## Determination of the biaxial strain in the (001) plane required for a target birefringence in LiCl (rock salt)

The aim was to identify the biaxial strain in the (001) plane at which LiCl (rock salt) has a birefringence of -0.0066, within 0.0007. To this end, PBEsol calculations were carried out with the unnamed code. The available settings are restricted to -2, -1, 0, +1 and +2 %.

The search was started at 0 %, where 0.0000 was found. A second run at +1 % was made to determine the direction, since the first value was too high. It yielded -0.0034. A straight line through the last two runs reaches the target at about +1.9 %. The nearest available setting, +2 %, gave -0.0066. The deviation from the target of -0.0066 is smaller than the tolerance, and the search was stopped at this point.